Calculations with LDA in GPAW 26.7.0 are used to determine the share of Sb replaced by As at which the formation energy of Al3GaSb4 (P-43m) equals -0.263 eV/atom, within 0.010 eV/atom. Runs can be performed at 0, 25, 50, 75 and 100 %, and at no other setting.

The search starts at 0 %, with a result of -0.150 eV/atom. The first run used the extreme setting at one end of the available range, and its value was already too high. Only settings on one side of it could therefore bring the value down, and the next run used 25 %, which gave -0.198 eV/atom. Linear estimation from the last two runs places the target near 59 %. The closest available setting, 50 %, gives -0.258 eV/atom. The result agrees with the target of -0.263 eV/atom within the tolerance, so no further runs were made.